The question here: at what biaxial strain in the (001) plane does the maximum zone-centre phonon frequency without LO shift of GaInSbP (Pmm2) reach 296 cm⁻¹, within 1 cm⁻¹? We answer it with PBE calculations in VASP. Only the settings -2.4, -1.6, -0.8 and 0 % can actually be computed here.

Starting at −2.4 %, we obtain 300 cm⁻¹. We started at the edge of the range and landed too high. From here the search can only go one way, so we try −0.8 %. This gives 292 cm⁻¹. A straight line through the last two runs reaches the target at about −1.60 %. The nearest available setting is −1.6 %, and it gives 296 cm⁻¹. That is within the tolerance, so the search ends here after three runs.